Search over 16 crystals that contain germanium for a mean nearest-neighbour distance of 2.477 Å, to within 0.030 Å. Calculations: PET-OMat-S in UPET, one crystal at a time. Each candidate's mean atomic mass, known beforehand, is listed below.

| candidate | structure | mean atomic mass (u) |
|---|---|---|
| ZrSi5Ge3C3 | Pm | 40.46 |
| SiGe3C | Cm | 51.60 |
| NiPtSiGe | Pm | 88.62 |
| CoNiSiGe | Pmn2_1 | 54.59 |
| HfTi3Si2Ge2 | Fmmm | 65.44 |
| V2SiGe | Pmc2_1 | 50.65 |
| Mg2GeSe4 | I-4 | 62.45 |
| Si5Ge2C5 | Cm | 28.81 |
| Ta4AlGeC2 | P-6m2 | 105.93 |
| MgGeO3 | Cmcm | 28.99 |
| NbWSi3Ge | P4mm | 72.27 |
| NaLiGe4N6 | Cm | 33.71 |
| GeSn4Te5 | I4 | 118.55 |
| CoCuSiGe | Pmc2_1 | 55.80 |
| Si5GeC4 | Imm2 | 26.11 |
| Al3Ge2 | P4/mbm | 45.24 |

Within crystals that contain germanium, earlier results suggest that a higher mean atomic mass mostly means a larger mean nearest-neighbour distance. Candidates picked with that in mind.

1. For GeSn4Te5, taken first, the calculated mean nearest-neighbour distance is 3.005 Å.
2. Going to a lower mean atomic mass because the value is too high: NbWSi3Ge, mean atomic mass 72.27 u, result 2.651 Å.
3. From a linear estimate the target should lie at a mean atomic mass of about 49.52 u. The nearest candidate still untried is V2SiGe, at 50.65 u, which gives 2.461 Å.

This is the crystal sought (target 2.477 Å). Search stopped after three runs.